For LiI (rock salt), the pressure is sought at which the minimum direct gap equals 6.21 eV to within 0.03 eV. The runs were made in PySCF 2.15.1 with B3LYP. The structures used here had been relaxed beforehand with PBE. For this question, results can be obtained at 0, 1, 2, 3 and 4 GPa only.

A first run was made at 2 GPa, giving 6.14 eV. As the value is too low and the direction could not yet be judged, a second run was carried out at 4 GPa. A value of 6.47 eV was obtained.

Since the target falls between the values at 2 GPa and 4 GPa, a run at 3 GPa, between the two, was made and gave 6.31 eV. Neither 2 GPa nor 3 GPa gives a result within the tolerance, although the target of 6.21 eV lies between their results and no setting exists between them. The setting 2 GPa comes closest, with 6.14 eV. A linear estimate puts the target at about 2.4 GPa.

The table below lists every run described above, in chronological order.

| pressure (GPa) | minimum direct gap (eV) |
|---|---|
| 2 | 6.14 |
| 4 | 6.47 |
| 3 | 6.31 |